Among 9 crystals that contain tantalum, one with a volume per atom of 9.38 Å³, within 0.20 Å³, is sought. Calculations use PET-OMAD-S in UPET 0.3.1, one candidate per run. Each candidate's mean atomic mass is known in advance:

\begin{tabular}{lrr}
\hline
candidate & structure & mean atomic mass (u) \\
\hline
RbTaO3 & cubic perovskite & 63 \\
TaNbGa6 & C2/m & 87 \\
Ta3WO8 & C2/m & 71 \\
Ti7TaSiC3 & Cm & 48 \\
ZrTaW & Imma & 152 \\
Li3TaO4 & I-43m & 33 \\
Ta2VSi3C6 & P3m1 & 47 \\
TaW6Mo & P2/m & 172 \\
TaNbW2C2N2 & Pmm2 & 87 \\
\hline
\end{tabular}

Earlier results for crystals that contain tantalum show that those with a higher mean atomic mass mostly have a larger volume per atom. This guides the choice of the next candidate.

First run: RbTaO3, giving 13.02 Å³.

To bring the value down, Ta2VSi3C6 (mean atomic mass 47 u, so lower) is tried: 11.75 Å³.

The result is above target. Next is Li3TaO4, with a lower mean atomic mass of 33 u, giving 9.24 Å³.

The result lies within the tolerance, so the search stops at this crystal.